**Target band gap of Zn2SiSnO6 (R3) via control of biaxial strain in the (11-20) plane**

This search determines the biaxial strain in the (11-20) plane that brings the band gap of Zn2SiSnO6 (R3) to 1.75 eV, within 0.02 eV. Calculations use LDA and are performed in SIESTA 5.4.2. Runs are available only at the following settings: 0, +1, +2 and +3 %.

At 0 %, the calculated value is 2.19 eV. The first run used a setting at one end of the available range and gave a value above the target. Only settings on one side remain. The next run uses +2 % and gives 1.90 eV. Assuming a linear dependence between the last two runs gives +3.0 %. The closest setting available, +3 %, yields 1.75 eV. The search is terminated: the tolerance is satisfied after three runs.